Finding the strain along [001] under uniaxial stress that gives HfNiGe2 (Pmn2_1) the density I want

To find the strain along [001] under uniaxial stress at which HfNiGe2 (Pmn2_1) has a density of 10.09 g/cm³ (within 0.01 g/cm³), I ran a series of PBEsol calculations with Quantum ESPRESSO. The calculations can only be done at -2.4, -1.2, 0, +1.2 and +2.4 %, not at values in between.

Starting at 0 %, the calculation yields 10.15 g/cm³.

The value so far is too high, and since stretching a crystal usually lowers its density, the next setting to try is +2.4 %, which gives 10.03 g/cm³.

Following a linear estimate based on the last two runs, the target lies near +1.2 %. The nearest available choice, +1.2 %, gives 10.09 g/cm³.

That is within the tolerance of the target, so the search stops here.